# A screen of crystals of space group P-4m2 by longitudinal speed of sound

Here the question is which of 8 crystals of space group P-4m2 gives a longitudinal speed of sound of 5.9 km/s. A deviation of 0.2 km/s is allowed. The longitudinal speed of sound is calculated candidate by candidate, using LDA in SIESTA. For each candidate, the mean atomic mass is known in advance. It is shown below.

```
candidate  mean atomic mass (u)
B2PN                       16.7
Al2AsP                     40.0
Ge3C                       57.5
Al2BiAs                    84.5
In2AsP                     83.9
Ga2AsP                     61.3
B2AsP                      31.9
In2SbAs                   106.6
```

Among crystals of space group P-4m2, a higher mean atomic mass mostly goes with a lower longitudinal speed of sound. Earlier results show this. We use it to pick the next candidate.

In2AsP is calculated first. The result is 4.5 km/s. The value falls short. So the search moves to a lower mean atomic mass. Next is Ga2AsP, with 61.3 u. It yields 5.5 km/s. A straight line through the last two results puts the target at a mean atomic mass of about 52.3 u. Among the crystals left, Ge3C comes nearest, at 57.5 u. It gives 5.8 km/s. The value lies within the tolerance. The crystal we wanted has been found.